TlBiS2 (R-3m) and the pressure needed for a target lattice parameter a

At which pressure does the lattice parameter a of TlBiS2 (R-3m) reach 4.032 Å, within 0.004 Å? Calculations with r2SCAN in GPAW answer this. Only the settings 0, 1, 2 and 4 GPa are available for calculation.

Starting at 0 GPa, we get 4.120 Å. The value so far is too high. Since pressure usually shortens the lattice parameters, the next run moves to 1 GPa, which gives 4.095 Å.

A linear estimate places the target around 3.5 GPa. We take the nearest setting, 4 GPa, and obtain 4.032 Å. That meets the target of 4.032 Å within the tolerance, so no further runs are needed.